Screening crystals of two elements for a given density

Using VASP with PBE, the density is calculated for candidates from 13 crystals of two elements, one at a time, until one reaches 9.957 g/cm³ within 0.400 g/cm³. The table below lists the known mean atomic mass of each candidate.

```
candidate          mean atomic mass (u)
Ta2N (CdI2 type)                  125.3
FeS (P4/nmm)                       44.0
Mg3Sn (Cmmm)                       47.9
Al3Ni2 (P-3m1)                     39.7
YNi (Pnma)                         73.8
Co3Ru (Cmc2_1)                     69.5
ZrCd2 (I4/mmm)                    105.3
PtTe2 (Pa-3)                      150.1
Zr3S4 (Cmmm)                       57.4
Ta2Mo (Fmmm)                      152.6
Bi3Sb5 (R3m)                      154.5
GeO2 (C2)                          34.9
VPd3 (Cu3Au type)                  92.6
```

The choice is guided by earlier results for crystals of two elements, in which a higher mean atomic mass usually accompanies a higher density.

FeS is taken first, and its density is 4.721 g/cm³.

Since the result is below the target, ZrCd2 is chosen next for its higher mean atomic mass of 105.3 u. Its result is 8.077 g/cm³.

Linear estimate from the last two results: mean atomic mass about 139.6 u. Closest remaining candidate: PtTe2, at 150.1 u. Result: 10.022 g/cm³.

With this the search is complete after three runs: this is the crystal required.